Matching a required minimum direct gap among films that contain aluminium

Which of 14 films that contain aluminium reaches a minimum direct gap of 0.663 eV, within 0.040 eV? Candidates are calculated one after another with PBEsol in VASP 6.6.1.

Earlier calculations provide the following mean nearest-neighbour distances for the candidates.

| candidate | crystal structure | film | mean nearest-neighbour distance (Å) |
|---|---|---|---|
| AlGaPN(11-20) | P3m1 | 6.9 Å | 1.98 |
| Al2In3P5(11-20) | R3m | 6.1 Å | 2.43 |
| AlBN2(11-20) | P3m1 | 5.7 Å | 1.55 |
| AlGaCu2O4(10-10) | P-3m1 | 5.0 Å | 1.85 |
| AlGa2Sb3(100) | Imm2 | 8.7 Å | 2.65 |
| Al2SbP(11-20) | P3m1 | 8.2 Å | 2.42 |
| Al6Sb3As2P(010) | Cm | 12.5 Å | 2.48 |
| AlGa3As2P2(11-20) | R3m | 9.8 Å | 2.37 |
| AlIn4P5(11-20) | R3m | 8.2 Å | 2.47 |
| AlGa4AsP4(11-20) | R3m | 7.8 Å | 2.34 |
| AlGa2AsP2(010) | Imm2 | 7.8 Å | 2.35 |
| AlGaIn4N6(010) | Cm | 5.1 Å | 1.98 |
| AlGa2Sb2As(11-20) | P3m1 | 4.2 Å | 2.51 |
| AlGaInP3(010) | Cm | 7.9 Å | 2.37 |

For films that contain aluminium, earlier results link a larger mean nearest-neighbour distance to a smaller minimum direct gap in most cases. This trend guides which candidate comes next.

Candidate one, Al6Sb3As2P(010), yields 1.067 eV. The result is above target. Next is AlGa2Sb3(100), with a larger mean nearest-neighbour distance of 2.65 Å, giving 0.693 eV. This is close enough to 0.663 eV. The crystal sought has been found after two runs.